Finding among crystals of space group Pmm2 a crystal with a given transverse speed of sound

Among 10 crystals of space group Pmm2, the workflow searches for one with a transverse speed of sound of 3.0 km/s within 0.1 km/s. The transverse speed of sound is obtained from PET-OMat-S calculations in UPET, one candidate at a time.

The following table gives the mean nearest-neighbour distance of the candidates, as obtained in earlier calculations.

| candidate | mean nearest-neighbour distance (Å) |
|---|---|
| MnFeNi5Pt | 2.515 |
| Ta2NbVN4 | 2.188 |
| Al4NiCu2Rh | 2.539 |
| Al4SbAs2P | 2.487 |
| NiIrSi2 | 2.378 |
| Sc2ZrNbAg4 | 2.926 |
| TaVCN | 2.142 |
| Fe2Ni2PdPt3 | 2.627 |
| Ga2In2Bi3As | 2.760 |
| GaAuAsP | 2.406 |

Earlier results for crystals of space group Pmm2 show that those with a larger mean nearest-neighbour distance mostly have a lower transverse speed of sound. The next candidate is chosen with this in mind. The first candidate is Al4NiCu2Rh, with a calculated transverse speed of sound of 2.8 km/s. Because the value is too low, the search turns to Al4SbAs2P, which has a smaller mean nearest-neighbour distance (2.487 Å). The calculation gives 3.3 km/s. The last two results, joined by a straight line, meet the target at a mean nearest-neighbour distance of about 2.518 Å. Of the remaining crystals, MnFeNi5Pt (2.515 Å) is closest. It gives 3.0 km/s. With this result inside the tolerance, the crystal is identified, and the workflow stops after three runs.